This entry determines the biaxial strain in the (001) plane at which the band gap of Na2GeO3 (Cmc2_1) reaches 3.79 eV, within 0.01 eV, using r2SCAN calculations in VASP. Calculations are available only at the following settings: -3, -1.5, 0, +1.5 and +3 %.

The first run, at 0 %, gives 3.75 eV. Since one run cannot show the direction, a second is made at +1.5 % after this low value. It returns 3.69 eV. On a straight line through the previous two results the target falls at about -1.0 %. Running at -1.5 %, the nearest setting, gives 3.79 eV. With that, the result lies within the tolerance, and the search stops after three runs.